The aim is to find the strain along [100] under uniaxial stress at which the density of ReMoO6 (P4/mmm) reaches 5.97 g/cm³, within 0.01 g/cm³. This is determined with r2SCAN calculations in the unnamed plane-wave code. Runs are available at -2, -1, 0, +1 and +2 % and at no intermediate or further settings.

The first run, at −1 %, gives 5.92 g/cm³. The result so far is too low. Since stretching a crystal usually lowers its density, the next run used −2 %, which gave 5.97 g/cm³. This meets the target within the tolerance. The search stops here, with two runs made in total.